Here we search 9 films that contain silicon for an ionisation energy of 5.8 eV, allowing 0.1 eV either way. Every calculation is a PBEsol run in GPAW 26.7.0, made for one candidate before moving on.

For each candidate the mean nearest-neighbour distance has been calculated before, and the values are listed in the table.

| candidate | crystal structure | film | mean nearest-neighbour distance (Å) |
|---|---|---|---|
| SiGe5C2(11-20) | P3m1 | 7.2 Å | 2.1104 |
| MoSi3C4(11-20) | P3m1 | 4.6 Å | 1.8386 |
| LiYSi(10-10) | P-62m | 6.0 Å | 2.7038 |
| SiS2(110) | I-42d | 11.4 Å | 2.0972 |
| TiSiC2(11-20) | P6_3mc | 6.4 Å | 1.8707 |
| ZnSiP2(11-20) | P3m1 | 3.7 Å | 2.1903 |
| TiSiO4(100) | Cmmm | 12.5 Å | 1.7852 |
| Si3F(0001) | – | 10 Å, H-capped, F at the surface | 1.9844 |
| SnSiO4(110) | C222_1 | 15.3 Å | 1.6976 |

Previous results for films that contain silicon suggest that a larger mean nearest-neighbour distance generally accompanies a lower ionisation energy. The choice of candidate is guided by this.

1. We begin with LiYSi(10-10), and its ionisation energy is found to be 3.1 eV.
2. That is too low, so we turn to a crystal with a smaller mean nearest-neighbour distance: ZnSiP2(11-20), whose mean nearest-neighbour distance is 2.1903 Å. It gives 5.8 eV.

This is the crystal that meets the target of 5.8 eV, and we stop after two runs.